### Adjusting the pressure to bring SiCO4 (Cmmm) to a target minimum direct gap

SiCO4 (Cmmm): which pressure gives a minimum direct gap of 2.05 eV, to within 0.03 eV? Calculations with PBE+D3(BJ) in Quantum ESPRESSO 7.5 should answer this. Only 0, 2, 4 and 8 GPa can be run, and nothing else is available.

At 0 GPa the result is 2.58 eV. An end setting was used first and its value is too high. Only one side is left to search, and 4 GPa comes next, with 2.29 eV. A straight line through the last two runs reaches the target at about 7.3 GPa. Nearest available setting is 8 GPa, which gives 2.07 eV. That meets the target of 2.05 eV within tolerance. No further runs needed.